At what strain along [0001] under uniaxial stress does the uniaxial stress of Ni3Sn2S2 (R-3m) come to 3.026 GPa, within a tolerance of 0.300 GPa? This is settled by calculations at the r2SCAN level in the unnamed code. Calculations are, however, available only at -2.4, -1.2, +1.2 and +2.4 %, so the answer must be drawn from these settings alone.

We begin at -2.4 %, which gives -3.758 GPa. It is known that more stretching needs more tensile stress. As the result obtained so far is too low, the search moves accordingly to +1.2 %, where the value is 1.600 GPa. A linear estimate from the last two points places the target near +2.2 %, so the next run is at +2.4 %, the closest setting available. It gives 2.982 GPa. This agrees with the target of 3.026 GPa to within the tolerance, and the search ends after three runs.